Among 8 crystals that contain aluminium, one with a minimum direct gap of 2.648 eV, to within 0.200 eV, is sought. Each candidate is calculated in turn with optB88-vdW in SIESTA. Before these calculations, all structures had been relaxed with PBE. The table lists the known mean atomic mass of every candidate.

```
candidate,mean atomic mass (u)
Al2SiO5 (C2/c),20.26
Al2GaP3 (Cc),36.10
Nb3Al3N8 (R-3m),33.69
Al3InO6 (R3),29.18
La2YAlO6 (P4/mmm),48.97
Al2O3 (R-3c),20.39
ScAlIn2N4 (P4mm),44.70
ScAl2InCd2O8 (Pm),40.47
```

The choice among crystals that contain aluminium is guided by earlier results. Within crystals that contain aluminium, a higher mean atomic mass mostly comes with a smaller minimum direct gap.

ScAlIn2N4 comes first and gives a minimum direct gap of 0.728 eV.

The result falls short of the target. Nb3Al3N8, whose mean atomic mass is lower at 33.69 u, follows and gives 1.034 eV.

Too low, so the search moves to a lower mean atomic mass. Al2O3, with 20.39 u, gives 6.037 eV.

A linear estimate from the last two results gives a mean atomic mass of about 29.40 u. Of the remaining candidates, Al3InO6 (29.18 u) is closest. It yields 3.615 eV.

Expected range for the mean atomic mass: 29.18 u to 33.69 u, from the results so far and the search rule. Target: 2.648 eV. No untried candidate falls inside this range. Nearest computed value: 3.615 eV, for Al3InO6.